For AlH3 (R-3c), the question was at which strain along [0001] under uniaxial stress its transverse strain would equal 0.328 %, to within 0.060 %. Runs with PBE in VASP were made to answer it. Runs could be performed only at -2, -1, +1 and +2 %.

A first run was made at -2 % and gave 0.616 %. Because a crystal that is stretched in one direction usually shrinks across it, and the value obtained so far was too high, the appropriate next setting was +1 %. It gave -0.262 %.

Drawing a straight line through the last two results placed the target near -1.0 %. The closest setting available was -1 %, and it gave 0.290 %. That value was close enough to 0.328 %, and no further runs were made. In total the search took three runs.